### Finding the pressure that gives Y2GaInO6 (P-6m2) a desired minimum direct gap

We want to find the pressure at which Y2GaInO6 (P-6m2) has a minimum direct gap of 2.53 eV, to within 0.01 eV, using PBE calculations in VASP 6.6.1. Calculations are available only at the following settings: 0, 1.5, 3 and 6 GPa.

A first calculation at 0 GPa yields 2.47 eV. The opening run was placed at the edge of the range of settings. Its result fell short of the target, which leaves only the settings on one side to explore. Moving to 1.5 GPa gives 2.53 eV. With that, the target is met within the tolerance, and the search ends.